This entry tracks a search over biaxial strain in the (001) plane for Al5AgSe8 (F-43m). The target is a minimum direct gap of 1.1 eV within 0.1 eV, and each run uses PBE in ABINIT 10.8.3. Available settings for the runs: -4.5, -3, -1.5 and 0 %, and no others.

A first run is made at 0 % and gives 0.4 eV. With the starting run at the edge of the range and its value too low, all remaining candidates lie on one side. Result for -3 %: 0.9 eV. The target should fall at about -4.2 %, going by a straight line through the last two runs. -4.5 % is the nearest available choice and gives 1.1 eV. This meets the tolerance. Search finished.